Using Quantum ESPRESSO at the PBE level, we looked for a crystal among 14 films with (11-20) faces that contain phosphorus whose ionisation energy is 5.59 eV, within 0.04 eV, one calculation at a time. Before the calculations, the structures were relaxed using PBEsol.

From earlier calculations, the candidates have the following band gaps:

| candidate | crystal structure | film | band gap (eV) |
|---|---|---|---|
| AlInAsP(11-20) | R3m | 8.1 Å | 1.30 |
| GeSnPCl(11-20) | R3m | 7.8 Å | 0.48 |
| Ga3SbAsP(11-20) | P3m1 | 8.1 Å | 0.87 |
| Al4InP5(11-20) | R3m | 7.8 Å | 1.37 |
| In2AsP(11-20) | P3m1 | 8.4 Å | 1.32 |
| AlGaAsP(11-20) | – | 8 Å, As at the surface | 1.06 |
| GaBP2(11-20) | P3m1 | 7.0 Å | 0.94 |
| GaAlP2(11-20) | – | 8 Å, P at the surface | 1.29 |
| Al2InP3(11-20) | P3m1 | 7.9 Å | 1.40 |
| AlGaPN(11-20) | P3m1 | 7.0 Å | 1.14 |
| InBP2(11-20) | R3m | 7.3 Å | 0.58 |
| TlSbPBr(11-20) | R3m | 7.9 Å | 1.13 |
| AgBiPI(11-20) | R3m | 8.1 Å | 0.74 |
| In2SbP(11-20) | R3m | 8.7 Å | 0.94 |

For films with (11-20) faces that contain phosphorus, earlier results show that a larger band gap mostly goes with a higher ionisation energy. The choice of candidate follows this. The first candidate is AgBiPI(11-20), with an ionisation energy of 4.88 eV. That is too low, so next is a crystal with a larger band gap: GaAlP2(11-20), at 1.29 eV. It gives 5.57 eV. This meets the target of 5.59 eV, so it is the crystal in question.